Finding a crystal with a given elastic constant C11 among crystals that contain selenium

Using PET-MAD-S 1.6+D3(BJ) in UPET, we look for a crystal with an elastic constant C11 of 84 GPa, within 2 GPa, among 11 crystals that contain selenium. The candidates are calculated one by one.

From earlier calculations we already know the formation energy of every candidate. Here they are:

| candidate | formation energy (eV/atom) |
|---|---|
| BiAsTe2Se (R3m) | -0.187 |
| Hf2Se3S (P3m1) | -1.635 |
| Hg7Se3S4 (R3m) | -0.251 |
| ZnSiPbSe4 (I-4) | -0.514 |
| Ga2TeSe (P-6m2) | -0.537 |
| GaIn3Se4 (P3m1) | -0.657 |
| Ga7InTe3Se5 (P3m1) | -0.566 |
| TiSnSe3S (P3m1) | -0.897 |
| Mo2TeSe2S (R3m) | -0.687 |
| HfSnSe2S2 (P-3m1) | -1.070 |
| GaInTeSe (P-6m2) | -0.557 |

Among crystals that contain selenium, earlier results show the elastic constant C11 mostly falling as the formation energy rises: a higher formation energy usually means a lower elastic constant C11. This guides the search.

1. The first candidate is GaInTeSe, and its elastic constant C11 comes out as 73 GPa.
2. The value is too low, so we choose Mo2TeSe2S, which has a lower formation energy of -0.687 eV/atom. The calculation gives 159 GPa.
3. A straight line through the last two results puts the target at a formation energy of about -0.574 eV/atom. Of the remaining candidates, Ga7InTe3Se5 (-0.566 eV/atom) comes nearest, and it gives 83 GPa.

That is close enough to the target of 84 GPa, so the search ends with this crystal after three runs.